Finding a crystal with a given mean nearest-neighbour distance among crystals that contain strontium

The target is a mean nearest-neighbour distance of 2.6910 Å with a tolerance of 0.0300 Å, among 11 crystals that contain strontium. Calculations use PBE+D3(BJ) in the unnamed plane-wave code, one candidate at a time. The mean atomic mass of each candidate is known in advance and given below.

<table>
<tr><th>candidate</th><th>mean atomic mass (u)</th></tr>
<tr><td>Sr2CaCu2Sb2O8 (I4/mmm)</td><td>47.59</td></tr>
<tr><td>SrIF (P4/nmm)</td><td>77.84</td></tr>
<tr><td>Sr2CaCu2As2O8 (I4/mmm)</td><td>41.35</td></tr>
<tr><td>SrSe2 (I4/mmm)</td><td>81.85</td></tr>
<tr><td>Sr2MgFe2Sb2O8 (I4/mmm)</td><td>45.52</td></tr>
<tr><td>SrHfTe6 (Amm2)</td><td>128.96</td></tr>
<tr><td>Sr2CdFe2Sb2O8 (I4/mmm)</td><td>51.39</td></tr>
<tr><td>SrPbPI (Pmm2)</td><td>113.17</td></tr>
<tr><td>SrO (P4/nmm)</td><td>51.81</td></tr>
<tr><td>Sr3Fe2Br2O5 (I4/mmm)</td><td>51.20</td></tr>
<tr><td>Sr2CaCu2Bi2O8 (I4/mmm)</td><td>59.22</td></tr>
</table>

Among crystals that contain strontium, a higher mean atomic mass has mostly gone with a larger mean nearest-neighbour distance in earlier results, and the search uses this.

We begin with Sr2CaCu2Bi2O8. Its mean nearest-neighbour distance comes out as 2.1542 Å. To raise the value, the next choice has a higher mean atomic mass: SrPbPI, with 113.17 u, giving 2.8786 Å. This is too high, so the next candidate has a lower mean atomic mass: SrSe2, at 81.85 u. It gives 2.6894 Å. This crystal is the one that was looked for, so the search ends after three runs.